The question for this part of the work was at what thickness of a film with (100) faces the minimum direct gap of MgZn3O4 (Imm2) comes to 1.27 eV, within 0.02 eV. We answered it with PBEsol calculations in Quantum ESPRESSO. Our runs are restricted to 3.5, 5.2, 6.9 and 8.6 Å, which means any answer must come from among these points.

Our starting point was 6.9 Å, where the calculation gave 1.35 eV. The result lay too high. To learn which way to move, we ran a second calculation at 3.5 Å, giving 1.67 eV. The direction turned out to be wrong, so the following run went the other way, to 8.6 Å, where we found 1.28 eV. The result matches the target of 1.27 eV within the tolerance, and with three runs made the search was finished.